Using PBE+D3(BJ) in the unnamed code, we search for the biaxial strain in the (0001) plane at which the volume per atom of Na3Sb (P6_3/mmc) equals 27.893 Å³ within 0.080 Å³. Only the settings -1.5, -0.75, 0, +0.75 and +1.5 % are available for runs.

At +1.5 %, the first run gives 28.650 Å³. So far the result is too high, and stretching a crystal usually gives it more volume. The search therefore moves to +0.75 %, giving 28.256 Å³. By a straight line through the last two points, the target lies near +0.06 %. At 0 %, the closest available, the result is 27.868 Å³. The target, 27.893 Å³, is met within tolerance. Search complete.